# Which of the crystals of three elements reaches a chosen minimum direct gap

This section searches 10 crystals of three elements for a minimum direct gap of 4.4 eV, with a tolerance of 0.1 eV. We compute the minimum direct gap of one candidate after another with PBEsol in CP2K 2026.2. The table below gives the known mean atomic mass of each candidate.

| candidate | mean atomic mass (u) |
|---|---|
| AlGa5P6 (Cm) | 47 |
| AlAgSe2 (P3m1) | 73 |
| CaSeO4 (I4_1/a) | 31 |
| La2Ti2O7 (Cmc2_1) | 44 |
| TaAlO4 (C2/c) | 45 |
| ZrHfO4 (Cmmm) | 56 |
| SrCN2 (R-3m) | 32 |
| Cd3Te2Se (Imm2) | 112 |
| GeSiO3 (Amm2) | 30 |
| MgSiO3 (C2/m) | 20 |

The choice of the next candidate follows a trend seen in earlier results for crystals of three elements: a higher mean atomic mass mostly comes with a smaller minimum direct gap. The first candidate is TaAlO4, and its minimum direct gap comes out as 3.3 eV. Since the result falls short of the target, the next candidate has a lower mean atomic mass. We take GeSiO3 (30 u) and find 2.6 eV. The result for GeSiO3 moves away from the target, against the rule of thumb, so the mean atomic mass is not all that counts. We continue the search. Since the result falls short of the target, the next candidate has a lower mean atomic mass. We take MgSiO3 (20 u) and find 4.4 eV. The crystal therefore satisfies the condition, and the search stops here.